Find the biaxial strain in its plane for which the film height of PtSeS (single layer) equals 2.560 Å, within 0.008 Å. The calculations use GFN1-xTB and run in tblite. The runs can be done at -0.8, 0, +0.8 and +1.6 %. No other settings are possible.

At 0 %, the first calculation gives 2.614 Å. Too high. With one point we cannot tell which way to move. So we try +1.6 %. The result is 2.538 Å. A straight line through the last two runs reaches the target at about +1.14 %. The nearest setting available is +0.8 %. It gives 2.576 Å. Compare the neighbouring settings +0.8 % and +1.6 %. One result lies above 2.560 Å and one below. Neither is within the tolerance, so no setting fits. The nearer result belongs to +0.8 %: 2.576 Å. A straight line between them meets the target at about +1.14 %.